Search over biaxial strain in the (0001) plane for the strain normal to the plane of In2AsP (R3m)

At which biaxial strain in the (0001) plane does In2AsP (R3m) reach a strain normal to the plane of 0.61 %, within 0.10 %? Runs with PBEsol in VASP 6.6.1 answer this. The available settings are -2, -1, +1 and +2 %, and no others can be run.

Run 1: +2 %, result -1.20 %.

Current result: too low. Because a crystal that is stretched in a plane usually gets thinner across it, -1 % is the setting to try next. The run gives 0.61 %. Close enough to the target of 0.61 %. Search finished.